Target lattice parameter a of GaN (rock salt) by varying the share of N replaced by P

Question: which share of N replaced by P gives GaN (rock salt) a lattice parameter a of 5.1258 Å, to within 0.0400 Å? Runs with MACE at the MACE-MPA-0 level settle it. The possible settings are 0, 25, 50, 75 and 100 %, and no others.

Starting at 0 %, we obtain 4.2645 Å. Since the first run was already at an end of the range and came out too low, all remaining settings lie on one side. 50 % is next and gives 4.7421 Å. A linear estimate from the last two runs puts the target at about 90 %, so we run the closest setting, 100 %, and get 5.1248 Å. That matches 5.1258 Å within tolerance, so the search stops here, after three runs.